**Crystals that contain sulfur: a search on density**

Which of 11 crystals that contain sulfur gives a density of 3.99 g/cm³? We accept results within 0.10 g/cm³. Calculations use PBE in VASP 6.6.1, one candidate at a time.

Known values of mean atomic mass for the candidates:

| candidate | mean atomic mass (u) |
|---|---|
| LuS (zinc blende) | 103.52 |
| ZrTi3S8 (C222) | 40.94 |
| Na2S (P6_3/mmc) | 26.01 |
| Na2LiGa3Se3S3 (P31c) | 49.60 |
| Pt2Sn2SeS7 (Cm) | 77.58 |
| NiS3 (Pmmm) | 38.72 |
| MnFeCoS4 (Imma) | 42.57 |
| Mg2SeS (R3m) | 39.91 |
| LuTiSO6 (P312) | 38.99 |
| ZnS (wurtzite) | 48.72 |
| NaHg2SI (P4/mmm) | 116.63 |

The choice is guided by earlier results for crystals that contain sulfur. They show that a higher mean atomic mass mostly comes with a higher density.

Candidate 1 is LuS. It gives 6.48 g/cm³. Too high. We move to a lower mean atomic mass and try Na2LiGa3Se3S3 (49.60 u). The result is 4.10 g/cm³. A straight line through the last two points hits the target near a mean atomic mass of 47.11 u. The best remaining match is ZnS, at 48.72 u. Its result is 4.01 g/cm³. This crystal matches the target within the tolerance. The search is done.